Goal: find the biaxial strain in the (001) plane at which the maximum zone-centre phonon frequency without LO shift of NiW (P4/mmm) reaches 250 cm⁻¹, within 2 cm⁻¹. Calculated with PBEsol in VASP. We can compute at -3.6, -2.4, -1.2 and 0 % and at no other settings.

First calculation at 0 % gives 225 cm⁻¹. Too low at the first run, which sat at the edge of the settings. So we can only go one way. The next run uses -1.2 %. Result: 236 cm⁻¹.

By a straight line through the last two points, the target lies at about -2.7 %. The run at -2.4 %, the closest setting available, gives 249 cm⁻¹. 249 cm⁻¹ at -2.4 %. Close enough to 250 cm⁻¹. Search finished after three runs.